We have been working through 11 crystals that contain silicon to find one with a band gap of 2.24 eV, within 0.20 eV, by calculating the band gap of each candidate in turn with PBE0@PBE in GPAW. The geometries entering these calculations come from an earlier relaxation with r2SCAN.

The table below gives the mean atomic mass of each candidate, which was known before the search began.

| candidate | structure | mean atomic mass (u) |
|---|---|---|
| Zr3SiO8 | P2/m | 35.81 |
| SiO2 | P6_222 | 20.03 |
| Si2GeSn3N8 | Pm | 42.64 |
| CaLi2SiO4 | I-42m | 18.25 |
| SiGeO4 | P-42_1m | 27.45 |
| Si5PbN8 | R-3m | 32.83 |
| SnSiO4 | P2_12_12 | 35.13 |
| Sr3Si2P4 | C2/c | 49.21 |
| Hf2SiSnO8 | Pmmm | 52.65 |
| Mg2SiSnN4 | C2 | 31.43 |
| In2SiF6 | Fm-3m | 41.30 |

Within crystals that contain silicon, earlier results show the mean atomic mass and the band gap moving in opposite directions for the most part, with a higher mean atomic mass mostly meaning a smaller band gap, and this informed the order of the search.

The search opened with CaLi2SiO4, which gave 7.99 eV.

Since the value lay above the target, the next candidate was Sr3Si2P4, which has a higher mean atomic mass of 49.21 u, and its calculation returned 2.23 eV.

With this result the sought crystal had been found, and no further candidates were examined.